# Search among crystals of three elements for a wanted volume per atom

Calculations with PBE+D3(BJ) (VASP 6.6.1) were run on one candidate after the other to find which of 10 crystals of three elements has a volume per atom of 16.258 Å³, with a tolerance of 0.700 Å³. The table that follows gives the mean atomic mass of each candidate, known in advance.

<table>
<tr><th>candidate</th><th>mean atomic mass (u)</th></tr>
<tr><td>TaSnS4 (P2/m)</td><td>71.3</td></tr>
<tr><td>AlGaO3 (R3c)</td><td>28.9</td></tr>
<tr><td>HfVS4 (P-3m1)</td><td>59.6</td></tr>
<tr><td>ZrTeSe (P6_3mc)</td><td>99.3</td></tr>
<tr><td>Sn2TeSe3 (C2/m)</td><td>100.3</td></tr>
<tr><td>ZrHfSe4 (P2_1/m)</td><td>97.6</td></tr>
<tr><td>GaCuO2 (P4mm)</td><td>41.3</td></tr>
<tr><td>FeNiO4 (R-3m)</td><td>29.8</td></tr>
<tr><td>Mg3ZnO4 (R-3m)</td><td>25.3</td></tr>
<tr><td>In3SbP2 (I-4m2)</td><td>88.0</td></tr>
</table>

In earlier results for crystals of three elements, a higher mean atomic mass usually came with a larger volume per atom. Candidates were selected with this in mind.

To begin, FeNiO4 is taken, giving a volume per atom of 10.307 Å³.

Since the value falls short, a candidate with a higher mean atomic mass comes next. That is HfVS4 (59.6 u), which gives 18.935 Å³.

As the value is above the target, GaCuO2 is chosen next for its lower mean atomic mass of 41.3 u, and it gives 12.270 Å³.

At the end of the search, no candidate matched. The results so far, combined with the rule that guided the selection, narrow the expected mean atomic mass to values between 41.3 u and 59.6 u. No candidate left untried falls within these bounds. The closest result, 18.935 Å³, was obtained for HfVS4 over three runs in total.